**Which of the crystals of space group C2/c has the wanted minimum direct gap**

Which of 12 crystals of space group C2/c has a minimum direct gap of 3.2 eV, within 0.1 eV? To find out, the minimum direct gap is calculated with GLLB-SC in GPAW for one candidate at a time. The crystal structures used here had been relaxed beforehand with PBEsol.

Before the search begins, the mean atomic mass is known for all candidates. The values are listed below.

| candidate | mean atomic mass (u) |
|---|---|
| In2O3 | 56 |
| SrC2S2N2 | 29 |
| BiO2 | 80 |
| NaSi | 26 |
| KNaTiO3 | 26 |
| Mg3Al2N4 | 20 |
| TaAlO4 | 45 |
| YNbO4 | 41 |
| CO2 | 15 |
| BiSbO4 | 66 |
| KSbS2 | 56 |
| Ga2O3 | 37 |

Among crystals of space group C2/c, a higher mean atomic mass mostly goes with a smaller minimum direct gap, as earlier results show. This tells us which candidates to try first.

Our first calculation is for SrC2S2N2, and the result is 6.2 eV.

The result lies above the target, and we therefore turn to a crystal with a higher mean atomic mass: In2O3, whose mean atomic mass is 56 u. It gives 3.2 eV.

Since the result falls within the tolerance, the search ends with this crystal.